To find where the product of resistivity and mean free path of Na (bcc) comes to 11.9 ×10⁻¹⁶ Ω m², within 0.2 ×10⁻¹⁶ Ω m², we vary the pressure and calculate each setting with PW91 in SIESTA. Only the settings 0, 2, 4 and 6 GPa are available for calculation.

Starting at 0 GPa, we get 14.1 ×10⁻¹⁶ Ω m². The search starts at an extreme setting, and the value there is too high. That leaves only one direction to go. Setting 4 GPa comes next and yields 11.6 ×10⁻¹⁶ Ω m². The target sits somewhere between 0 GPa and 4 GPa. A run at 2 GPa returns 12.4 ×10⁻¹⁶ Ω m². The target of 11.9 ×10⁻¹⁶ Ω m² lies between the results for 2 GPa and 4 GPa, two neighbouring settings, yet neither result falls within the tolerance. The closer one is 4 GPa, with 11.6 ×10⁻¹⁶ Ω m². A straight line between the two results reaches the target at about 3.2 GPa.